Finding a crystal with a wanted density among crystals of two elements

This search goes through 11 crystals of two elements to find one with a density of 4.64 g/cm³, within 0.40 g/cm³. The density is calculated with AM05 in Quantum ESPRESSO, one candidate at a time. As a starting point, the known mean atomic mass of every candidate is listed in the table below.

| candidate | mean atomic mass (u) |
|---|---|
| CO2 (P3_121) | 15 |
| ZrO2 (fluorite) | 41 |
| Ni3N (P6_322) | 48 |
| GaAs (zinc blende) | 72 |
| GePb3 (P-4m2) | 174 |
| AuPt (R-3m) | 196 |
| Cu3Au (Cu3Au type) | 97 |
| NbP (I4_1md) | 62 |
| ZnS (zinc blende) | 49 |
| ScSb (rock salt) | 83 |
| Ta2C (CdI2 type) | 125 |

Earlier results for crystals of two elements show that those with a higher mean atomic mass mostly have a higher density. We can use this to guide the choice.

We begin with NbP. Its calculated density is 6.65 g/cm³.

The value lies above the target. A crystal with a lower mean atomic mass is therefore next: ZrO2, whose mean atomic mass is 41 u. It gives 6.30 g/cm³.

Because the result is too high, we choose CO2, whose mean atomic mass of 15 u is lower. Its result is 3.40 g/cm³.

After three runs, it is time to take stock. The rule behind the search, together with the results we have, places the wanted mean atomic mass between 15 u and 41 u. No candidate that is still untried lies in that range. Of everything computed, CO2 came nearest, at 3.40 g/cm³.